# Tuning the maximum zone-centre phonon frequency without LO shift of Hg2SeS (P3m1) through the biaxial strain in the (0001) plane

The aim is to find the biaxial strain in the (0001) plane at which the maximum zone-centre phonon frequency without LO shift of Hg2SeS (P3m1) equals 283 cm⁻¹ to within 1 cm⁻¹. I use PBEsol calculations carried out with the unnamed code. The settings available to me were -3.6, -2.4, -1.2 and 0 %, and I have no results in between.

I begin at 0 %, where I find 269 cm⁻¹. I began at an extreme of the setting range and obtained a value below the target. That left settings on one side only, and I continued with -2.4 %, which yielded 283 cm⁻¹. The run at -2.4 % gives 283 cm⁻¹ and thus meets the target. In total, I needed two runs.